We require the share of S replaced by Se that brings the mean nearest-neighbour distance of BiSCl (Pnma) to 2.7525 Å (tolerance 0.0050 Å). Runs were made with Quantum ESPRESSO at the PBE+D3(BJ) level. For this study, calculations are possible at 0, 25, 50, 75 and 100 % and at no other setting.

At 75 % the result is 2.8060 Å. This is too high, and a single run does not show which way to go, so a second run was made at 50 %. It gives 2.7750 Å. A straight line through the last two runs suggests 32 %. The nearest setting that can be used is 25 %, giving 2.7519 Å. This meets the target of 2.7525 Å within tolerance. The search is complete after three runs.